### The biaxial strain in the (11-20) plane at which Hf3Ru3As2P (P-6) reaches a set volume per atom

This section looks for the biaxial strain in the (11-20) plane that gives Hf3Ru3As2P (P-6) a volume per atom of 16.3 Å³, within 0.1 Å³. All runs use PET-MAD-S 1.6 in UPET. Calculations are available only at -3, -1.5, 0, +1.5 and +3 %.

At 0 %, the first run gives 15.7 Å³. A result that is too low calls for a change of setting. The change is chosen because stretching a crystal usually gives it more volume. +1.5 % is taken next. It yields 16.0 Å³. A straight line through the last two runs reaches the target at about +3.0 %. The nearest available setting is +3 %. It gives 16.3 Å³. The target of 16.3 Å³ is reached within the tolerance. The search ends after three runs.